Finding the pressure that gives Cu3Ag3Sn2 (Pmm2) a desired density

Suppose we need the density of Cu3Ag3Sn2 (Pmm2) to be 9.66 g/cm³, within 0.04 g/cm³. Calculations with PBEsol in VASP 6.6.1 tell us which pressure achieves this. Calculations are available only at the following settings: 0, 2.5, 5 and 10 GPa.

A first calculation at 10 GPa yields 10.40 g/cm³.

The value so far is too high. Since pressure raises the density, the next setting to try is 2.5 GPa, which gives 9.87 g/cm³.

From a linear estimate based on the last two runs, the target should be reached near -0.5 GPa. The closest setting we can use is 0 GPa, and it yields 9.67 g/cm³.

This is close enough to 9.66 g/cm³ to end the search, which took three runs in total.

It is useful to see these runs side by side, so the table below repeats each of them in the order in which it was made.

```
pressure (GPa),density (g/cm³)
10,10.40
2.5,9.87
0,9.67
```